**Finding the pressure that gives NaBr (rock salt) a target volume per atom**

At which pressure does the volume per atom of NaBr (rock salt) reach 23.43 Å³, within 0.20 Å³? Calculations with r2SCAN in VASP answer this. Calculations are available only at the following settings: 0, 1.5, 3 and 6 GPa.

The search begins at 0 GPa, with a result of 25.95 Å³. So far the result is too high. It is known that pressure lowers the volume per atom. The search therefore continues with 1.5 GPa and obtains 24.39 Å³. A straight line through the last two runs reaches the target at about 2.4 GPa. The nearest available setting is 3 GPa, which gives 23.53 Å³. The result is close enough to the target of 23.43 Å³, and the search stops here.